Sought is the one among 12 carbon interstitials whose defect formation energy equals 4.580 eV within 0.200 eV. Each candidate is calculated in turn with PBEsol using VASP 6.6.1.

The table below lists the maximum shift of a host atom of each candidate, taken from earlier calculations.

| candidate | crystal structure | defect | max. shift of a host atom (Å) |
|---|---|---|---|
| ZrHfTiN3 | P3m1 | C interstitial, cell of 25 atoms | 1.282 |
| Ti2SiGe | P-6m2 | C interstitial, cell of 37 atoms | 0.135 |
| LaAlGe | P-6m2 | C interstitial, cell of 25 atoms | 0.172 |
| TaAl10Cu | R-3 | C interstitial, cell of 37 atoms | 0.171 |
| WSi2 | Immm | C interstitial, −0.5% biaxial strain in the (100) plane, cell of 28 atoms | 0.234 |
| VB2 | P6/mmm | C interstitial, cell of 25 atoms | 0.191 |
| Pd | P6_3/mmc | C interstitial, cell of 37 atoms | 0.061 |
| ZrHf3N4 | Pmmm | C interstitial, cell of 33 atoms | 1.387 |
| Hf2CO | R-3m | C interstitial, cell of 29 atoms | 1.995 |
| Si5SnC6 | P3m1 | C interstitial, cell of 49 atoms | 0.518 |
| AlNi3 | Cu3Au type | C interstitial, cell of 33 atoms | 0.075 |
| TiAl4Ni | Amm2 | C interstitial, cell of 37 atoms | 0.122 |

Since earlier results for carbon interstitials show a higher defect formation energy mostly where the maximum shift of a host atom is larger, the candidates are chosen with this in mind.

The first candidate is the C interstitial in Ti2SiGe, with a defect formation energy of 0.003 eV. Too low. Moving to a larger maximum shift of a host atom, the next choice is the C interstitial in ZrHf3N4 (1.387 Å), which yields 4.419 eV. With this crystal found, the search is complete after two runs.